At which biaxial strain in the (0001) plane does the band gap of In4Se3S (P3m1) reach 0.783 eV, within 0.030 eV? We answer this with PBE+D3(BJ) calculations in GPAW 26.7.0. Only the settings -2.4, -1.2, 0 and +1.2 % are available for runs.

Start with 0 %: the result is 0.372 eV. We are too low, and a single run says nothing about the direction. So we also run at -2.4 %, which gives 0.796 eV. This meets the target within the tolerance, and the search ends.